Here I try to find, out of 11 films with (10-10) faces, one whose surface energy is 0.85 J/m² within 0.10 J/m². Each candidate is calculated separately with PBEsol in GPAW.

The table gives the mean nearest-neighbour distance of each candidate, taken from earlier calculations.

```
candidate       crystal structure    film  mean nearest-neighbour distance (Å)
HfSi(10-10)             NiAs type   6.4 Å                                 2.64
ReB2(10-10)              P6_3/mmc   7.5 Å                                 1.90
ZrNbC2(10-10)                R-3m   4.6 Å                                 2.08
MoN(10-10)              NiAs type   7.5 Å                                 2.11
LiGaS2(10-10)               P-3m1  15.3 Å                                 2.46
Ta2GaC(10-10)            P6_3/mmc  13.4 Å                                 2.30
CaCdPb(10-10)               P-62m  13.3 Å                                 3.05
RhB(10-10)              NiAs type   8.7 Å                                 2.08
HfTa2C3(10-10)              P-3m1   8.3 Å                                 2.08
WN(10-10)               NiAs type   7.3 Å                                 2.11
GaAs(10-10)              wurtzite  13.8 Å                                 2.44
```

I chose candidates with this in mind: among films with (10-10) faces, earlier results show that the surface energy is mostly lower where the mean nearest-neighbour distance is larger.

Starting with HfTa2C3(10-10), I obtain a surface energy of 4.07 J/m². That is too high, so I take a crystal with a larger mean nearest-neighbour distance next: HfSi(10-10), with 2.64 Å. It gives 1.52 J/m². To bring the value down, I pick CaCdPb(10-10), with a larger mean nearest-neighbour distance (3.05 Å), and get 0.82 J/m². With this result, the search is complete. This is the crystal I was after.